At what pressure does the mean nearest-neighbour distance of CaCO3 (R-3c) reach 1.4723 Å, to within 0.0008 Å? In this example we answer that question with LDA calculations in GPAW. Each calculation has to use one of the settings listed here: 0, 2.5, 5 and 7.5 GPa.

We begin at 2.5 GPa, which gives 1.4829 Å. So far the value is too high. Since pressure usually brings the atoms closer together, the next setting to try is 5 GPa, which gives 1.4774 Å. If we draw a straight line through the last two results, it meets the target at roughly 7.3 GPa. We therefore run at 7.5 GPa, the closest available setting, and get 1.4724 Å. That falls within the tolerance, and the search is complete.